**Finding the strain along [11-20] under uniaxial stress that gives TiReGe (P-62m) a chosen density**

At which strain along [11-20] under uniaxial stress does the density of TiReGe (P-62m) reach 11.292 g/cm³, within 0.008 g/cm³? r2SCAN calculations in VASP 6.6.1 answer this. The set of possible settings consists of -1, 0, +1 and +2 % and nothing in between.

At 0 %, the first calculation yields 11.311 g/cm³. We know that stretching a crystal usually lowers its density. With the current value too high, this points to +2 %, which yields 11.230 g/cm³.

The target lies between the results at 0 % and +2 %, so we run at +1 %, between them. It gives 11.271 g/cm³. The search ends without a match. Settings 0 % and +1 % lie next to each other and enclose the target 11.292 g/cm³, yet both miss the tolerance. We report 0 % as the closest, at 11.311 g/cm³, and estimate by linear interpolation that the target corresponds to about +0.5 %.